This section determines the biaxial strain in the (11-20) plane for which the band gap of ZnTe (P6_422) is 0.316 eV within 0.007 eV. All runs use PBEsol in VASP 6.6.1. Runs are available at -3.6, -2.4, -1.2 and 0 % and at no intermediate or further settings.

Starting at -1.2 %, the calculated value is 0.428 eV.

The first value exceeds the target. To find which way to go, 0 % is tried next, which gives 0.451 eV.

Since the last step was in the wrong direction, -3.6 % on the other side is tried next. The result is 0.320 eV.

This is within the tolerance, so the search ends after three runs.